### Films that contain potassium screened for a target ionisation energy

Which of 10 films that contain potassium has an ionisation energy of 2.2 eV, within 0.2 eV? To answer this, the ionisation energy is calculated with LDA in CP2K for one candidate after another. The crystal structures had been relaxed with PBE before these calculations were run.

From earlier calculations, the band gap is already known for each candidate. The values are as follows.

```
candidate        crystal structure    film  band gap (eV)
K2NaCl3(110)                I4/mmm  12.4 Å          4.539
KLaTi2O6(100)                I-42m   8.3 Å          2.152
KSbSe2(001)                   P2/c  12.5 Å          0.967
K2CdSiSe4(100)                 I-4   7.5 Å          1.410
K2MgMnF6(110)                 C2/m   6.2 Å          2.120
K2Pb2SbP(11-20)               P3m1   4.4 Å          0.781
KIO4(001)                   I4_1/a   6.5 Å          2.761
K4ZnP2(11-20)                 R-3m   5.7 Å          0.565
K2NaAlAs2(010)                Ibam  15.1 Å          0.740
Cs2KScCl6(110)               Fm-3m  11.7 Å          3.523
```

Earlier results for films that contain potassium show that those with a larger band gap mostly have a higher ionisation energy. This guides the choice of candidates. Starting with KSbSe2(001), the calculated ionisation energy is 5.1 eV. The result is above the target. We therefore move to a crystal with a smaller band gap, namely K2NaAlAs2(010) (0.740 eV), which gives 2.2 eV. The search ends with K2NaAlAs2(010), whose value of 2.2 eV meets the target after two runs.